The task is to find, among 12 crystals that contain gallium, a crystal with a maximum zone-centre phonon frequency without LO shift of 676.3 cm⁻¹, within 30.0 cm⁻¹. Each candidate is calculated in turn with r2SCAN in the unnamed code.

Earlier calculations give the volume per atom of each candidate, listed below.

| candidate | structure | volume per atom (Å³) |
|---|---|---|
| Al3GaIn2P6 | P3m1 | 22.16 |
| BaGa2 | P6/mmm | 28.85 |
| YGa4N5 | C2/m | 10.56 |
| CaGa2 | P6_3/mmc | 20.99 |
| AlGaIn4As6 | P3m1 | 26.57 |
| GaAs | NiAs type | 19.11 |
| BaAlGa | P-6m2 | 30.00 |
| AlGaBN3 | P3m1 | 9.27 |
| Ga6Sb3AsP2 | Pmm2 | 24.75 |
| YGaN2 | R-3m | 11.95 |
| Al2Ga2SiO8 | C2/m | 10.08 |
| Ga2In3N5 | Imm2 | 13.78 |

For crystals that contain gallium, earlier results suggest a simple guide: a larger volume per atom usually comes with a lower maximum zone-centre phonon frequency without LO shift.

1. We start with GaAs, whose maximum zone-centre phonon frequency without LO shift comes out as 161.2 cm⁻¹.
2. Too low. We move to Al2Ga2SiO8, whose volume per atom is smaller at 10.08 Å³, and get 930.8 cm⁻¹.
3. Drawing a straight line through the two latest results suggests a volume per atom of about 13.07 Å³. The closest remaining candidate is Ga2In3N5 (13.78 Å³), which gives 659.2 cm⁻¹.

This is close enough, so the search ends with this crystal after three runs.